**Matching a target density within crystals of space group P2_1/c**

Among 11 crystals of space group P2_1/c, I want one whose density is 4.151 g/cm³, within 0.200 g/cm³. I run MACE-MPA-0 in MACE, one candidate after another.

The table gives the known mean atomic mass of every candidate.

| candidate | mean atomic mass (u) |
|---|---|
| Li2ZnO2 | 22 |
| SnPSe3 | 77 |
| La2NiSnO6 | 55 |
| HfSe2 | 112 |
| NaMnF4 | 26 |
| Ag2Te | 114 |
| ZnNiS4 | 42 |
| TiO2 | 27 |
| Ag3O4 | 55 |
| Sn2Sb2O7 | 54 |
| BaLa2ZrO6 | 60 |

My choice follows earlier results for crystals of space group P2_1/c, in which the density is mostly higher where the mean atomic mass is higher.

Starting with BaLa2ZrO6: 5.732 g/cm³. The result is above the target, so the next pick has a lower mean atomic mass. That is NaMnF4, with 26 u, and it gives 3.089 g/cm³. A linear estimate gives a mean atomic mass of about 40 u. Among the remaining candidates, ZnNiS4 is closest with 42 u. It gives 4.252 g/cm³. That is the crystal sought. I needed three runs to find it.